Among 10 crystals of two elements, we looked for a crystal whose density came to 20.832 g/cm³, to within 0.600 g/cm³, running LDA in GPAW 26.7.0 for one candidate at a time. The mean atomic mass of every candidate was already known and was listed as follows.

```
candidate   structure  mean atomic mass (u)
Os7Re           P-6m2                189.73
GaAs             Pa-3                 72.32
YPd3       Cu3Au type                102.04
TaN           WC type                 97.48
Fe3Cu      Cu3Au type                 57.77
Ni4B3            C2/c                 38.17
Si5C             P3m1                 25.41
NbPt             Pmma                143.99
ReW         CsCl type                185.03
WO3              Cmcm                 57.96
```

Among crystals of two elements, earlier results showed a higher mean atomic mass mostly going with a higher density, and that guided which candidate we picked.

The first candidate was YPd3, and its density came out as 10.472 g/cm³. To bring the value up, the next pick had a higher mean atomic mass. It was Os7Re, whose mean atomic mass was 189.73 u, and the result was 23.114 g/cm³. Joining the last two results with a straight line, we put the target at a mean atomic mass of roughly 173.90 u. We took ReW, the closest one left at 185.03 u, and got 20.685 g/cm³. So this was the crystal we had been looking for.